Determination of the shear strain between [11-20] and [1-100] that gave KNbO3 (R3m) the wanted minimum optical phonon frequency

For KNbO3 (R3m), the shear strain between [11-20] and [1-100] was sought at which the minimum optical phonon frequency equalled 98.11 cm⁻¹ to within 4.00 cm⁻¹. All runs used PBEsol in the unnamed code. The calculations could be set up at 0, +1.5, +3 and +4.5 % and at no other settings.

The first run, at 0 %, gave 176.74 cm⁻¹. Since the first run was already at the limit of the range and gave too high a value, the remaining settings all lay in one direction. +1.5 % was selected next. Result: 171.19 cm⁻¹.

The step had not gone far enough. Going on to +3 % gave 145.69 cm⁻¹. A straight line through the last two runs reached the target at about +5.8 %. The nearest available setting was +4.5 %, which gave 99.78 cm⁻¹. This was within the tolerance, and the search ended after four runs.